Target: a Fermi velocity of 3.69 ×10⁵ m/s (tolerance 0.01 ×10⁵ m/s) for HfMoCN (P3m1), adjusted through the biaxial strain in the (0001) plane. Method: PBEsol, VASP. Within this data set, the setting takes the values -3, -2, -1 and 0 % only.

Starting at 0 %, the calculation gives 3.61 ×10⁵ m/s.
An end setting was used first and its value is too low. Only one side is left to search, and -2 % comes next, with 3.69 ×10⁵ m/s.
The deviation from the target of 3.69 ×10⁵ m/s is within the tolerance, and the search ends after two runs.